We look among 11 crystals of space group Pa-3 for one whose formation energy equals -1.69 eV/atom to within 0.06 eV/atom. Each candidate in turn receives a PBE calculation in GPAW 26.7.0.

The following table gives, for every candidate, the volume per atom known from earlier calculations.

```
candidate  volume per atom (Å³)
MgO2                        9.8
AgAs2                      21.2
ReTe2                      23.3
SnSe2O6                    16.3
MnS2                       14.1
PdS2                       17.6
LiSb2                      24.3
SnTe2O6                    17.8
PdSe2                      20.5
PdTe2                      24.8
FeS2                       13.2
```

Within crystals of space group Pa-3, a crystal with a larger volume per atom mostly also has a higher formation energy, according to earlier results. The choice of the next candidate rests on this.

1. We begin with MnS2, which gives -0.46 eV/atom.
2. We are above the target and move to MgO2, whose volume per atom of 9.8 Å³ is smaller. This gives -1.68 eV/atom.

Here the result agrees with the target of -1.69 eV/atom, which identifies this crystal as the one sought.